At which biaxial strain in the (0001) plane does the volume per atom of GaFe3O6 (R3) come to 10.67 Å³, to within 0.01 Å³? We answer this question with MACE-MPA-0 calculations in MACE 0.3.16. The admissible settings for a run are -1, -0.5, 0, +0.5 and +1 %. No other values can be treated.

A first calculation at 0 % gives a value of 10.61 Å³.

Because stretching a crystal usually gives it more volume, a result that is too low tells us on which side of the current setting to look. The next run uses +1 % and yields 10.73 Å³.

Drawing a straight line through the two most recent points, we expect the target at roughly +0.50 %. The closest setting we can use is +0.5 %. It gives 10.67 Å³.

The result is within the tolerance, so the target of 10.67 Å³ is met and no further runs are needed.